LiC6 (P6/mmm): setting volume per atom by biaxial strain in the (0001) plane

At which biaxial strain in the (0001) plane does LiC6 (P6/mmm) reach a volume per atom of 8.59 Å³, within 0.05 Å³? Runs with PET-OMAD-S in UPET answer this. We can compute at -3, -1.5, 0, +1.5 and +3 %, and at no setting in between.

Run 1: 0 %, result 8.44 Å³.

Current result: too low. Because stretching a crystal usually gives it more volume, +1.5 % is the setting to try next. The run gives 8.60 Å³. This is within tolerance of the target, so the search ends.